# Which of the crystals of three elements comes closest to a target formation energy

The question is which of 16 crystals of three elements has a formation energy of −1.6830 eV/atom, within 0.1000 eV/atom. The formation energy is calculated with r2SCAN in the unnamed plane-wave code, one candidate at a time. For each candidate, the mean nearest-neighbour distance is available from earlier calculations:

| candidate | structure | mean nearest-neighbour distance (Å) |
|---|---|---|
| Al5InP6 | P31m | 2.382 |
| SrZrO3 | cubic perovskite | 2.245 |
| Zr4Se5S3 | P1 | 2.633 |
| HfSnO4 | Pmmn | 2.035 |
| TaAlIr2 | P4/mmm | 2.640 |
| Na5LiS6 | Amm2 | 2.479 |
| CuAg11Sn4 | Fmm2 | 2.904 |
| CaAg2O2 | I4_1/amd | 2.128 |
| Zr3NbN4 | P-6m2 | 2.253 |
| SrPbO3 | cubic perovskite | 2.291 |
| InAg2Au | P3m1 | 2.906 |
| Al2CuPt | P3m1 | 2.536 |
| SrRuO3 | cubic perovskite | 2.133 |
| Ti3CN2 | P-3m1 | 2.120 |
| GeSnO4 | P-42_1m | 1.919 |
| Si2GeSn | P3m1 | 2.435 |

For crystals of three elements, earlier results suggest that a larger mean nearest-neighbour distance usually comes with a higher formation energy, so the choice follows that trend.

First up is SrZrO3, which gives −3.5460 eV/atom. Too low. Moving to a larger mean nearest-neighbour distance, the next candidate is CuAg11Sn4 at 2.904 Å, giving 0.0375 eV/atom. From a linear estimate, the target should be near a mean nearest-neighbour distance of 2.588 Å. Among the remaining crystals, Zr4Se5S3 (2.633 Å) is closest and gives −1.5678 eV/atom. With the last result too high, Al2CuPt follows (mean nearest-neighbour distance 2.536 Å, which is smaller), and it gives −0.2879 eV/atom. Against expectation, Al2CuPt lands further from the target, which shows that mean nearest-neighbour distance isn't the only factor. To bring the value down, Zr3NbN4 is next, as its mean nearest-neighbour distance is smaller (2.253 Å). The result is −1.7232 eV/atom. With that, the search is over, since this crystal meets the target within tolerance.